## Finding the thickness of a film with (10-10) faces that gives CoPd (R-3m) a chosen maximum atomic spin moment

For CoPd (R-3m), the thickness of a film with (10-10) faces is varied until the maximum atomic spin moment reaches 2.00 μB within 0.01 μB, with each run calculated by PBEsol in VASP. The choice is limited to 3.8, 4.6, 5.3 and 6.1 Å, because runs were possible only at these settings.

The first run, at 3.8 Å, gives 2.06 μB.

With the first run at the limit of the range and its value too high, only the settings on the far side were left to try. 4.6 Å came next and gave 2.00 μB.

The difference from the target is within the tolerance, and the search was complete after two runs.